Using PBE+D3 in CP2K, I searched for the share of As replaced by Ge at which Bi3As5 (R3m) has a lattice parameter a of 8.1786 Å, with a tolerance of 0.0050 Å. For this part of the report, the only settings that could be modelled were 0, 5, 10 and 20 %.

A first run was made at 5 %, and the result is 8.2330 Å.

This is too high. One result is not enough to tell which way to move, so a second run was done at 20 %, and it gives 8.1787 Å. As this falls within the tolerance, no further runs were needed.